## Matching a wanted volume per atom within crystals of space group Cm: a computational search

We search 14 crystals of space group Cm for one with a volume per atom of 27.9 Å³ (to within 0.7 Å³), calculating candidates one by one with SevenNet-l3i5+D3(BJ) in SevenNet 0.13.0. The candidates and their known mean atomic mass are as follows.

\begin{tabular}{lr}
\hline
candidate & mean atomic mass (u) \\
\hline
SiGeN2O & 28.95 \\
MgZn3S4 & 43.59 \\
Y2SiGeO7 & 35.50 \\
Mg5Zn3TeSeS6 & 44.79 \\
Al3InSbAs3 & 67.79 \\
InCdAgSe3 & 95.34 \\
Al2GaInN4 & 36.82 \\
Zn7HgSe2S6 & 63.03 \\
Sc2TaNbO8 & 40.98 \\
MgZn3Te4 & 91.36 \\
Mg3Zn2CdTe6 & 90.14 \\
AlGaIn2P4 & 56.28 \\
ZnSiO3 & 28.29 \\
Sb4Te3Se3 & 110.68 \\
\hline
\end{tabular}

We are guided by a trend from earlier results for crystals of space group Cm: a higher mean atomic mass mostly comes with a larger volume per atom.

1. Al2GaInN4 comes first, and its volume per atom is 11.9 Å³.
2. The result is below the target. Next is InCdAgSe3, with a higher mean atomic mass of 95.34 u, giving 28.1 Å³.

This crystal is the one we were looking for, and the search ends here after two runs.